For In6Se5S (single layer), we want a minimum direct gap of 2.77 eV (within 0.03 eV) and ask which biaxial strain in its plane gives it. Calculations with PBE0@PBE in GPAW were used to find out. The structures we used were relaxed beforehand with a different method, r2SCAN. Our choice was restricted to the settings we could actually run, which were -1, 0, +1 and +2 %.

We started at 0 % and got 2.99 eV. This is too high, and one run cannot tell us which way to go, so we tried +1 % next. It gives 2.79 eV. That is within the tolerance, so the search stops here.